Setting the mean nearest-neighbour distance of NiPd5Te6 (P-3m1) by varying the strain along [0001] under uniaxial stress

The task is to find the strain along [0001] under uniaxial stress at which NiPd5Te6 (P-3m1) has a mean nearest-neighbour distance of 2.7910 Å, to within 0.0007 Å. Each run uses PBE in CP2K 2026.2. Runs can only be done at -2.25, -1.5, -0.75 and 0 %. Nothing in between is available.

A first run at 0 % gives a value of 2.7962 Å. The value so far is too high. Since stretching a crystal usually moves its atoms apart, the next run moves to -1.5 %, which gives 2.7864 Å. A straight line through the last two runs reaches the target at about -0.80 %. The nearest available setting is -0.75 %, which gives 2.7914 Å. That is close enough to the target of 2.7910 Å, so the search stops here after three runs.